# On the biaxial strain in the (0001) plane required for a prescribed mean nearest-neighbour distance of CdSe (wurtzite)

This study seeks the biaxial strain in the (0001) plane that brings the mean nearest-neighbour distance of CdSe (wurtzite) to 2.6195 Å, within 0.0010 Å, by means of Stillinger-Weber calculations with LAMMPS 22 Jul 2025. In the present work, only the settings -1.5, -1, -0.5 and 0 % were accessible to calculation.

At -1 %, the first result is 2.6033 Å. The current value is too low. As stretching a crystal usually moves its atoms apart, the appropriate next setting is -0.5 %, for which the calculation returned 2.6115 Å.

A linear estimate based on the last two runs places the target near -0.01 %. The closest available setting is 0 %, which yields 2.6197 Å. The result agrees with the target of 2.6195 Å within the tolerance, which concludes the search.